The strain normal to the plane of InPt3 (Cu3Au type) is to be brought to 0.772 %, within 0.200 %, by choosing the biaxial strain in the (111) plane. Each run is an LDA calculation in VASP. The runs are restricted to -1.6, -0.8, +0.8 and +1.6 %, and no other settings are available.

At -1.6 % the result is 1.520 %. At present the value is too high. It is known that a crystal that is stretched in a plane usually gets thinner across it, so the search moves to +0.8 %. This gives -0.759 %. A linear estimate from the last two runs puts the target near -0.81 %. We take the closest setting, -0.8 %, and obtain 0.759 %. That is close enough to the target, so we stop here.